At which share of Se replaced by S does the mean nearest-neighbour distance of BiSb3Te3Se3 (Cm) come to 2.8838 Å, within 0.0040 Å? Calculations with LDA in CP2K answer this. You may choose from 0, 16.7, 66.7, 83.3 and 100 %, and no other settings are possible.

The first run, at 0 %, gives 2.9315 Å. Since the starting setting was an extreme one and its result came out too high, the search can only move in one direction. Trying 16.7 % gives 2.9070 Å. Since the last step did not go far enough, we continue to 66.7 % and get 2.8821 Å. Since this is within the tolerance, no further runs are needed. In total the search took three runs.